The task is to find the pressure at which CoNi2Ru2Si10 (R3m) has a mean nearest-neighbour distance of 2.336 Å, within 0.002 Å. I use MACE-MPA-0 in MACE 0.3.16 for the calculations. Runs are available at 0, 4, 8 and 12 GPa and at no other setting.

I start at 0 GPa and get 2.354 Å.
The value so far is too high. Since pressure usually brings the atoms closer together, I know which side to search on, and I try 4 GPa next. It gives 2.335 Å.
This meets the target of 2.336 Å within the tolerance, and the search stops.
Between the runs, an interpolation puts the exact value of 2.336 Å at about 3.79 GPa.